Choosing the biaxial strain in the (0001) plane that gives ScInCu2O4 (P-3m1) a wanted volume per atom

We want the biaxial strain in the (0001) plane at which ScInCu2O4 (P-3m1) has a volume per atom of 12.92 Å³, give or take 0.03 Å³. To find it we run LDA calculations with VASP 6.6.1. What we have to work with is a fixed set of settings, namely -1, 0, +1 and +2 %.

First we try +2 %. That gives 13.10 Å³.

What we have so far is too high. Physics helps here: stretching a crystal usually gives it more volume. Following that, the next setting is 0 %, and it gives 12.74 Å³.

Following a straight line through the last two results lands us near +1.0 %. Running at the closest setting, +1 %, we get 12.92 Å³.

So we have hit the target of 12.92 Å³ within the tolerance, and it took three runs in total.